## Screening crystals that contain oxygen by minimum direct gap

Which of 15 crystals that contain oxygen has a minimum direct gap of 4.548 eV, within 0.100 eV? We calculate the minimum direct gap for one candidate at a time, using LAK in VASP.

For each candidate, the formation energy is already known from earlier calculations. The table shows these values.

```
candidate          structure  formation energy (eV/atom)
ScAl2InO6              P-3m1                     -3.1310
ZrSnPb2O6             P4/mmm                     -2.2434
ScBiO3                   R3m                     -2.5103
ScNbPb2O6               Amm2                     -2.6103
CaHfO3      cubic perovskite                     -3.5907
La2CdSiO6                R-3                     -3.0612
HfPbO3                   R3m                     -2.9595
KYTi2O6                 Amm2                     -3.3501
Hf2SiGeO8               Imm2                     -3.0203
CsLiSO                  P3m1                     -1.1024
Mg2P2O7                 C2/m                     -2.8500
HfO2                fluorite                     -3.8537
Cd4SiSnO8               P2/m                     -1.7897
HfTi2Pb3O9              P4mm                     -2.7582
ZrHf2SiO8              P-42m                     -3.6455
```

The choice was guided by earlier results for crystals that contain oxygen. In that group, those with a higher formation energy mostly have a smaller minimum direct gap.

The search begins with CsLiSO. Its minimum direct gap is 1.248 eV. Since the result is too low, we look for a lower formation energy. HfTi2Pb3O9 has -2.7582 eV/atom. Its result is 2.840 eV. This is too low. So we pick a crystal with a lower formation energy: ZrHf2SiO8, with -3.6455 eV/atom. It gives 4.384 eV. A straight line through the last two results puts the target at a formation energy of about -3.7397 eV/atom. Of the crystals left, HfO2 comes closest, at -3.8537 eV/atom. It gives 4.479 eV. This is within the tolerance. So this crystal is the one, found after four runs.